**How the biaxial strain in the (010) plane can be chosen to give Nb2CN (Imm2) a required volume per atom**

Here the aim is to adjust the biaxial strain in the (010) plane until the volume per atom of Nb2CN (Imm2) comes within 0.04 Å³ of 10.94 Å³. Each run is a calculation with PBE in Quantum ESPRESSO 7.5. It should be kept in mind that runs are possible at -1.5, 0, +1.5 and +3 % and at no other settings.

To begin with, we try +3 %, and the result is 11.81 Å³. The value so far is too high. We know that stretching a crystal usually gives it more volume, so the next setting to try is 0 %. It gives 11.23 Å³.

If we draw a straight line through the last two runs, it meets the target at roughly -1.5 %. We therefore take the nearest available setting, -1.5 %, and obtain 10.94 Å³. This lies within the tolerance, and we stop the search at this point.